For AlN (rock salt), the share of Al replaced by Ga is sought at which the band gap equals 1.1 eV to within 0.1 eV. The calculations use MS2 in GPAW. The available settings are limited to 0, 25, 50, 75 and 100 %, and no runs can be made at other values.

Starting at 50 %, the result is 1.3 eV.

This is too high. One run does not show which direction to take, so a second run is made at 75 %. It gives 1.0 eV.

This is within the tolerance, and the search ends here.

Interpolating between the runs gives about 66.7 % for a value of exactly 1.1 eV.